Calculations with PBEsol in FLEUR MaX-R8.1 are used to find which of 12 crystals that contain titanium reaches a density of states near the Fermi level of 0.29 states/eV per atom, within 0.02 states/eV per atom. We go through the candidates one by one. A different method, PBE, was used to relax the structures first.

The table below gives the mean atomic mass of each candidate, which is known in advance.

```
candidate	mean atomic mass (u)
TiNbC2 (P4/mmm)	41.20
TiMo3N2 (Imm2)	60.62
Ti3VSi3Ge (Pm)	43.93
TiMoN2 (R-3m)	42.96
TiTaSiC (R3m)	67.23
TiRu4Mo3 (Cmmm)	92.50
TiGa3 (I4/mmm)	64.26
TiTaAl2 (P4/mmm)	70.70
TiW (Cmmm)	115.85
Ti2VSi5Ge (I4mm)	39.97
YTiAl2O6 (P-3m1)	28.67
TiTa3Ru4 (Cmmm)	124.37
```

Earlier results for crystals that contain titanium show that those with a higher mean atomic mass mostly have a higher density of states near the Fermi level. We use this to guide the choice.

The search opens with TiMo3N2, whose density of states near the Fermi level turns out to be 0.40 states/eV per atom. That is too high, so next we pick a crystal with a lower mean atomic mass: TiMoN2, at 42.96 u. It gives 0.55 states/eV per atom. With TiMoN2 we moved away from the target, not toward it. The mean atomic mass is a guide, not a rule, so the search continues. We are above the target, so the next crystal should have a lower mean atomic mass. YTiAl2O6 fits, with 28.67 u, and gives 0.28 states/eV per atom. This crystal meets the target of 0.29 states/eV per atom. The search took three runs.